This section describes how I searched 14 crystals of space group R3 for an elastic constant C13 of 95.18 GPa (within 3.00 GPa), computing the elastic constant C13 for each candidate in turn with SevenNet-0 in SevenNet 0.13.0. The table below gives the volume per atom of every candidate, taken from earlier calculations.

| candidate | volume per atom (Å³) |
|---|---|
| Al2GeSnO6 | 10.5 |
| Ti2GaCuO6 | 10.6 |
| CsKGeH6O6 | 11.5 |
| LuYSc2O6 | 13.6 |
| Ga5InAs6 | 24.7 |
| Ga5InSb6 | 31.1 |
| YGaIn2O6 | 12.8 |
| MgZnSi2O6 | 9.2 |
| Na2TaNbSe6 | 25.8 |
| HfZn2SnO6 | 11.8 |
| Mg2SiGeO6 | 9.6 |
| Ga5InP6 | 21.7 |
| Sc2AlInO6 | 11.4 |
| Ti2CdSnO6 | 13.0 |

Among crystals of space group R3, a larger volume per atom has mostly gone with a lower elastic constant C13 in earlier results, and I chose candidates accordingly.

Starting with Sc2AlInO6, I obtain 111.05 GPa.

Since the result exceeds the target, the next candidate has a larger volume per atom. I took LuYSc2O6 (13.6 Å³) and obtained 63.36 GPa.

Linearly, the last two results suggest a volume per atom of roughly 12.1 Å³. The nearest remaining candidate, HfZn2SnO6 (11.8 Å³), gives 119.06 GPa.

From a linear estimate based on the last two results, the target corresponds to a volume per atom near 12.6 Å³. The closest remaining candidate is YGaIn2O6, with 12.8 Å³. Its result is 94.61 GPa.

This crystal is therefore the one I was looking for.